Search over pressure for As3Se2S (P-3m1). Target volume per atom: 16.281 Å³ within 0.200 Å³. Each run is a PBEsol calculation in Quantum ESPRESSO. The choice is limited to 0, 5, 10, 15 and 20 GPa. Runs at other settings are not possible.

The search starts at 15 GPa, which gives 17.022 Å³.

Current value: too high. Since pressure lowers the volume per atom, the search moves toward 20 GPa. The run at 20 GPa gives 16.349 Å³.

This is close enough. The search is complete after two runs.